We are looking among 11 crystals of space group Immm for one with a density of 9.082 g/cm³, to within 0.100 g/cm³. Each candidate is calculated separately with PBEsol in VASP. Below is the mean atomic mass of each candidate, known before the search starts.

| candidate | mean atomic mass (u) |
|---|---|
| Sc2Ga2InN5 | 41 |
| Zr4TiN5 | 48 |
| La2Sc3N5 | 48 |
| Zr2HfNb2N5 | 62 |
| Ta3NbO8 | 64 |
| Sn5Se4S | 94 |
| Ti2GeSnO8 | 35 |
| TaMo3 | 117 |
| HfTiMo2O8 | 46 |
| Fe2MoB4 | 36 |
| HfSi3O8 | 33 |

To pick candidates we lean on earlier results for crystals of space group Immm: those with a higher mean atomic mass mostly have a higher density. We begin with Fe2MoB4 and obtain 7.344 g/cm³. Too low. The next candidate is Ta3NbO8, with a higher mean atomic mass of 64 u, and it gives 9.049 g/cm³. With 9.049 g/cm³, Ta3NbO8 meets the target of 9.082 g/cm³, so we stop here after two runs.